**Adjustment of thickness of a film with (11-20) faces for a prescribed ionisation energy of KCaCO3F (P-6m2)**

Calculations with PBE in GPAW were used to determine the thickness of a film with (11-20) faces at which the ionisation energy of KCaCO3F (P-6m2) reaches 5.667 eV, within 0.003 eV. No settings other than 5.2, 7.7, 10.3 and 12.9 Å were considered in the calculations.

At 12.9 Å, the first run yields 5.701 eV.

The extreme setting used first gave too high a value. Consequently, only the settings on one side were left to be tried, and the run with 10.3 Å followed, yielding 5.673 eV.

The last step did not go far enough, although in the right direction. The next run is made at 7.7 Å, yielding 5.666 eV.

The deviation from the target is within the tolerance. The search was therefore closed.